Maximum gap near the Fermi level among antimony-doped crystals

The aim is to find, among 12 antimony-doped crystals, one with a maximum gap near the Fermi level of 1.60 eV within 0.06 eV. Candidates are calculated one after the other with PBEsol in the unnamed plane-wave code.

The table below lists the distance to the site's neighbours of each candidate from earlier calculations.

```
candidate   crystal structure                                                                defect  mean distance to neighbours (Å)
Li3Bi                   Fm-3m                                            Sb-doped, cell of 32 atoms                             2.84
ScInSi2O7                  C2                                            Sb-doped, cell of 33 atoms                             2.02
HfSiC2                 P6_3mc  Sb-doped, +0.8% biaxial strain in the (0001) plane, cell of 32 atoms                             2.16
Cu2HgSiTe4              I-42m                                            Sb-doped, cell of 40 atoms                             2.85
Cd4Te2SeS                  Pm                                            Sb-doped, cell of 32 atoms                             2.74
Ti3Pb2O8                 C2/m                                            Sb-doped, cell of 26 atoms                             2.01
CsGdCdTe3                Cmcm                                            Sb-doped, cell of 36 atoms                             3.00
GeBi2O5                Cmc2_1                                            Sb-doped, cell of 32 atoms                             1.99
SiGeSn2O8                  P2                                            Sb-doped, cell of 48 atoms                             1.99
Hf3TiSe8                    –                                     Sb-doped, sheet, cell of 36 atoms                             2.88
Si4Ge                    R-3m                                            Sb-doped, cell of 40 atoms                             2.57
SiGeSnN4                   Pm                                            Sb-doped, cell of 28 atoms                             2.03
```

The choice is guided by earlier results for antimony-doped crystals, in which a larger distance to the site's neighbours mostly coincides with a smaller maximum gap near the Fermi level.

1. The search begins with Sb-doped Cd4Te2SeS. Its maximum gap near the Fermi level is 0.27 eV.
2. The value is too low, so we turn to Sb-doped SiGeSn2O8, whose distance to the site's neighbours is smaller at 1.99 Å. Its result is 1.64 eV.

With a result inside the tolerance, this is the crystal sought, found after two runs.